Finding the right biaxial strain in the (001) plane for a chosen density in ThLaW2B8 (Amm2)

At which biaxial strain in the (001) plane does the density of ThLaW2B8 (Amm2) reach 9.819 g/cm³, within 0.020 g/cm³? Calculations with SevenNet-0 in SevenNet 0.13.0 can answer this. Runs were possible at a fixed set of settings only. These were -1.5, -0.75, 0, +0.75 and +1.5 %.

We start at 0 %. The result is 9.948 g/cm³. The search tries +1.5 % next and gets 9.779 g/cm³. The reason for this choice is simple. The value was too high, and stretching a crystal usually lowers its density. Since 0 % and +1.5 % fall on either side of the target, +0.75 % comes next. It yields 9.863 g/cm³. So the search stops here. The results for +0.75 % and +1.5 %, which are neighbours, enclose 9.819 g/cm³. Still, neither is within the tolerance. The closer result belongs to +1.5 %: 9.779 g/cm³. A straight line between the two would meet the target at about +1.14 %.